At which pressure does the density of ReB2 (P6_3/mmc) reach 12.767 g/cm³, within 0.010 g/cm³? We answered this with calculations using r2SCAN in GPAW 26.7.0. Calculations are available only at 0, 1.5, 3 and 6 GPa, so the answer is limited to these settings.

At 0 GPa, the starting point, the result is 12.716 g/cm³. So far the result is too low. Because pressure raises the density, the search continued with 3 GPa and obtained 12.824 g/cm³. A linear estimate from the last two runs points to about 1.4 GPa. We used 1.5 GPa, as near to this as possible, and found 12.771 g/cm³. That is close enough to the target, 12.767 g/cm³, and the search stops here after three runs.